The task was to determine at which pressure TiReS4 (P-6m2) has a volume per atom of 16.99 Å³ to within 0.08 Å³. I answered it with rev-vdW-DF2 runs in VASP. In this setup, runs are possible only at 0, 2, 4 and 6 GPa.

The first run, at 4 GPa, gave 16.51 Å³. So far the result is too low. It is known that pressure lowers the volume per atom. On that basis I continued with 0 GPa, which gave 17.69 Å³.

From a straight line through the last two runs I expected the target near 2.4 GPa. The run at 2 GPa, the nearest setting, gave 17.02 Å³. The result lies within the tolerance of the target, so no further runs are needed.

The table below lists all runs described above in the order in which I made them.

\begin{tabular}{lr}
\hline
pressure (GPa) & volume per atom (Å³) \\
\hline
4 & 16.51 \\
0 & 17.69 \\
2 & 17.02 \\
\hline
\end{tabular}